The question was at which thickness of a film with (100) faces the mean nearest-neighbour distance of GaAg2BS4 (I-4) reaches 2.1219 Å, within 0.0008 Å. It was answered by calculations with PET-MAD-S 1.6 in UPET. The answer has to be looked for among 5.5, 8.2, 11 and 13.7 Å, since runs are possible at these settings only.

A first run was made at 8.2 Å and gave 2.0978 Å.

Too low a value was obtained, and one run does not show which way to go. A second run at 11 Å gave 2.1220 Å. This lies within the tolerance, and the search was stopped after two runs.